The search covers 13 crystals of two elements. Target: a longitudinal speed of sound of 2.68 km/s, within 0.30 km/s. Each candidate is calculated in turn, with r2SCAN in GPAW. Below, each candidate appears with its known mean atomic mass.

<table>
<tr><th>candidate</th><th>structure</th><th>mean atomic mass (u)</th></tr>
<tr><td>Mg3P</td><td>Cu3Au type</td><td>25.97</td></tr>
<tr><td>ZnTe</td><td>P6_422</td><td>96.49</td></tr>
<tr><td>ZnTe</td><td>wurtzite</td><td>96.49</td></tr>
<tr><td>HfB</td><td>rock salt</td><td>94.65</td></tr>
<tr><td>TiRu</td><td>CsCl type</td><td>74.47</td></tr>
<tr><td>GeC</td><td>rock salt</td><td>42.32</td></tr>
<tr><td>SrSe</td><td>rock salt</td><td>83.30</td></tr>
<tr><td>Cd2Ge</td><td>antifluorite</td><td>99.15</td></tr>
<tr><td>PtS</td><td>P4_2/mmc</td><td>113.57</td></tr>
<tr><td>ScB2</td><td>P6/mmm</td><td>22.19</td></tr>
<tr><td>CdTe</td><td>wurtzite</td><td>120.00</td></tr>
<tr><td>SiPb3</td><td>P-4m2</td><td>162.42</td></tr>
<tr><td>SrB6</td><td>Pm-3m</td><td>21.78</td></tr>
</table>

Earlier results for crystals of two elements show a trend. Those with a higher mean atomic mass mostly have a lower longitudinal speed of sound. This guides the choice. PtS is calculated first. It gives 4.35 km/s. The result exceeds the target. So the search moves to a higher mean atomic mass, picking CdTe (120.00 u). The result is 3.23 km/s. Too high. SiPb3, with a higher mean atomic mass of 162.42 u, comes next. It yields 2.65 km/s. The result matches 2.68 km/s. This crystal is the answer.